Searching crystals of space group Cm for a target band gap

Search over 10 crystals of space group Cm for a band gap of 6.6 eV, within 0.2 eV. One G0W0@PBE calculation per candidate, run in VASP 6.6.1. All geometries come from a prior relaxation with PBEsol.

Candidates with their known mean atomic mass:

| candidate | mean atomic mass (u) |
|---|---|
| In2SiGeO7 | 40 |
| Sc2GaInS6 | 47 |
| Rb2KNaS6 | 43 |
| AlGaInSb3 | 96 |
| CsSrBr3 | 92 |
| Ga2SiGeO7 | 32 |
| Al2SiGeO7 | 24 |
| HfTi3O8 | 38 |
| Al4Ga2As5P | 54 |
| AlGaSbP | 62 |

The choice of candidates follows a trend seen earlier for crystals of space group Cm. Those with a higher mean atomic mass mostly have a smaller band gap.

Al4Ga2As5P is calculated first and gives 1.8 eV.

Too low. Al2SiGeO7, whose mean atomic mass is 24 u, is lower in mean atomic mass and gives 6.5 eV.

This crystal matches the target within the tolerance, which ends the search after two runs.